**On the pressure required for a given effective hole mass of CaSnCl4 (P4/nmm)**

The aim is to find the pressure at which the effective hole mass of CaSnCl4 (P4/nmm) equals 1.353 mₑ, within a tolerance of 0.005 mₑ. The calculations use rev-vdW-DF2 in VASP 6.6.1. The set of settings at which calculations were possible is limited to 0, 1, 2, 3 and 4 GPa.

At 0 GPa, the initial run yields 1.520 mₑ.

A value that is too high at an extreme setting leaves only one direction open. Accordingly, 2 GPa was examined next, and it gave 1.354 mₑ. This lies within the tolerance around the target of 1.353 mₑ, and the search ends after two runs.